Wanted is the biaxial strain in the (10-10) plane at which the volume per atom of Pd2Ge (P-62m) comes to 15.560 Å³, give or take 0.020 Å³. The answer comes from calculations with PET-OMat-S in UPET. The available settings are limited to 0, +1.5, +3 and +4.5 %.

The search starts at 0 %. The result is 15.408 Å³. So far the value is too low. It is known that stretching a crystal usually gives it more volume. This points to +1.5 % as the next setting. The result is 15.547 Å³. This is within the tolerance. The search ends.